## Selection of a crystal with a given estimated Vickers hardness from crystals of space group P-43m

Target: estimated Vickers hardness of 34.0 GPa, tolerance 0.8 GPa. Candidates: 14 crystals of space group P-43m. Method: PET-OMAD-S. Program: UPET. Calculations are made one candidate at a time. For each candidate, the bulk modulus from earlier calculations is as follows.

```
candidate  bulk modulus (GPa)
In4P3N                  76.54
SiGe3C4                186.69
Al3BP4                  96.57
GaIn3Sb4                42.31
In3BP4                  80.33
SiGe4Sn3                54.42
AlB3N4                 303.56
Ga3InSb4                47.68
AlGa3P4                 79.46
Ga4AsN3                132.45
Ga4As3N                 81.96
Al3BAs4                 77.50
Ga3BP4                  96.22
Si5C3                  159.40
```

For crystals of space group P-43m, earlier results indicate that bulk modulus and estimated Vickers hardness mostly rise together: a higher bulk modulus goes with a higher estimated Vickers hardness. This relation is used to select candidates. Run 1, Ga4As3N: 6.9 GPa. Since the value falls short of the target, the search moves to a higher bulk modulus. AlB3N4, at 303.56 GPa, gives 34.5 GPa. This crystal meets the criterion, which concludes the search.